### Determination of the pressure at which NbSO (Cmmm) attains a specified density

For NbSO (Cmmm), runs with LDA in SIESTA 5.4.2 were used to locate the pressure that gives a density of 5.459 g/cm³ ± 0.010 g/cm³. Results exist for the settings 0, 3, 6 and 9 GPa only. Intermediate settings were not computed.

A first calculation at 0 GPa gives 5.222 g/cm³. As pressure raises the density, and the value obtained so far was too low, the search continued with 3 GPa. The result was 5.304 g/cm³. From the last two points, a linear estimate puts the target at roughly 8.7 GPa. The nearest setting is 9 GPa, where the result is 5.456 g/cm³. The search therefore ends, having required three runs in total.